Which of 12 crystals of space group P3m1 has an elastic constant C12 of 208.50 GPa, within 5.00 GPa? Elastic constant C12 is calculated for one candidate at a time with PET-OMat-S in UPET.

The table lists the volume per atom of every candidate, taken from earlier calculations.

| candidate | volume per atom (Å³) |
|---|---|
| YSc3In4N8 | 15.7 |
| CuRhSbAs | 18.2 |
| CrWP2 | 13.6 |
| Ni2AgIr3 | 14.0 |
| Mg2Cd2HgTe5 | 35.7 |
| MgCd2SeS2 | 26.3 |
| TaNbMoP3 | 15.5 |
| NbSi4C5 | 11.3 |
| TiAlIr | 15.3 |
| In2Co2Au | 17.3 |
| Al4Ir2Ru2Mo | 17.1 |
| ZrHfMoN3 | 11.3 |

For crystals of space group P3m1, earlier results indicate that the elastic constant C12 is mostly lower where the volume per atom is larger. Candidates are selected accordingly.

For Al4Ir2Ru2Mo, the first candidate, the calculation gives 147.10 GPa.

The result falls short of the target. The next choice, ZrHfMoN3, has a smaller volume per atom of 11.3 Å³ and gives 205.17 GPa.

The result matches 208.50 GPa, so this crystal is the one sought. The search ends after two runs.